### The share of Al replaced by Sn required for a prescribed lattice parameter a in Ti2AlC (P6_3/mmc)

This search targets a lattice parameter a of 3.0543 Å (within 0.0010 Å) for Ti2AlC (P6_3/mmc) by varying the share of Al replaced by Sn. All runs use HSE06 in the unnamed plane-wave code. Only the settings 0, 5.56, 12.5 and 25 % could be computed, so the answer has to be chosen from among them.

I start at 5.56 % and obtain 3.0482 Å.

Since the result is too low and one run does not indicate the direction, I add a run at 12.5 %, which gives 3.0540 Å. The result agrees with 3.0543 Å within the tolerance, which concluded the search. In total I made two runs.